The biaxial strain in the (0001) plane at which the volume per atom of SiC (P3m1) equals 10.60 Å³, to within 0.06 Å³, is found by calculations in Quantum ESPRESSO 7.5 with PBE. The set of settings for which results can be obtained is limited to -1.5, 0, +1.5 and +3 %.

First run: 0 %, result 10.48 Å³. The current result is too low. It is known that stretching a crystal usually gives it more volume. The search therefore moves to +1.5 %, which yields 10.77 Å³. Between 0 % and +1.5 % there is no further setting, and the target 10.60 Å³ falls between their results. Neither is within the tolerance. The best available setting is 0 %, which gives 10.48 Å³. Interpolating linearly gives an estimate of about +0.6 %.